The following question is considered: which of 14 crystals that contain cobalt has a basal-plane product of resistivity and mean free path of 7.901 ×10⁻¹⁶ Ω m², within 0.400 ×10⁻¹⁶ Ω m²? The basal-plane product of resistivity and mean free path is obtained with PBE in VASP 6.6.1, one candidate after another. From earlier calculations, the volume per atom is known for each of the candidates. The table below gives these values.

```
candidate,structure,volume per atom (Å³)
CoNiSi,P3m1,10.805
CoRhRu2,P-6m2,13.141
Al4Co,R-3m,14.815
TiAl2Co,P3m1,14.684
Al2CoCuRu2,P4/mmm,12.785
FeCo2Ni,P3m1,11.058
TiTaCoRu,P4mm,14.653
CoNi2Pd,R3m,12.187
NbAlCo2,P4/mmm,12.848
CoPtSe2,R-3m,18.354
CoAg,P4/nmm,14.481
Co2NiAg,P4/mmm,12.617
CoAs,NiAs type,13.777
TaInCoRu,P4mm,15.736
```

The selection makes use of the observation, from earlier results for crystals that contain cobalt, that a larger volume per atom is mostly accompanied by a larger basal-plane product of resistivity and mean free path.

1. The first candidate is FeCo2Ni, for which a basal-plane product of resistivity and mean free path of 7.131 ×10⁻¹⁶ Ω m² is obtained.
2. The value is too low. The next candidate is therefore CoNi2Pd, whose volume per atom is larger, at 12.187 Å³, and for which 5.154 ×10⁻¹⁶ Ω m² is obtained.
3. The calculation for CoNi2Pd leads away from the target, contrary to the rule of thumb. Other factors besides the volume per atom must be involved, and the search is resumed. To raise the result, a crystal with a larger volume per atom is required, and CoAs, with 13.777 Å³, is selected. It gives 7.623 ×10⁻¹⁶ Ω m².

This crystal meets the target of 7.901 ×10⁻¹⁶ Ω m² within the tolerance and is thus the one that was sought. The search required three runs.